The strain along [001] under uniaxial stress at which the volume per atom of ScTaPb2O6 (Amm2) reaches 13.42 Å³, within 0.01 Å³, is sought. It is determined by calculations with WC in SIESTA. No settings other than -1, -0.5, 0, +0.5 and +1 % are available for runs.

A first calculation is made at 0 %, with the result 13.50 Å³. Because stretching a crystal usually gives it more volume, a value that is too high indicates on which side the search should continue. Accordingly, -0.5 % is tried next, and 13.46 Å³ is obtained.

The last two runs, joined by a straight line, put the target at roughly -1.00 %. The run is made at -1 %, the nearest available setting, and gives 13.42 Å³. Agreement with the target within the tolerance is reached, and the search is closed, three runs having been made.